The task is to find the pressure at which AlB2N3 (P-6m2) has a lattice parameter a of 2.677 Å, to within 0.002 Å. The calculations use PBE+D3(BJ) in ABINIT 10.8.3. Our choice is restricted to 0, 2, 4 and 6 GPa, because these are the only settings at which a run can be done.

The starting run at 0 GPa comes out at 2.701 Å.
At this point the value is too high. Recall that pressure usually shortens the lattice parameters. Following this, we move to 4 GPa, which gives 2.678 Å.
Since this lies within the tolerance, we stop here.